B2SbAs (P3m1): the biaxial strain in the (0001) plane that gives a band gap of 0.659 eV within 0.004 eV is sought. Each run uses PW91 in SIESTA. We can compute at -2.4, -1.6, -0.8 and 0 %, and at no setting in between.

Starting at 0 %: 0.744 eV.

Run one sat at the edge of the available settings and came out too high. With one side left to search, -0.8 % is next. Result: 0.724 eV.

Moving further in the same direction, to -2.4 %: 0.661 eV.

This result is close enough to 0.659 eV, and the search ends.